For WMo2Si6 (C222), we need the strain along [001] under uniaxial stress at which its volume per atom comes to 12.70 Å³ within 0.01 Å³. We find it with PET-OMAD-S+D3(BJ) runs in UPET 0.3.1. The available settings are -2.4, -1.6, -0.8 and 0 %, and runs are limited to these.

A first run at -0.8 % returns 12.78 Å³.

Next comes -1.6 %, chosen because stretching a crystal usually gives it more volume and the value so far is too high. This run gives 12.74 Å³.

Next, a linear estimate: about -2.40 %. The nearest available setting is -2.4 %, and it gives 12.70 Å³.

This lies within the tolerance of the target, so the search ends after three runs.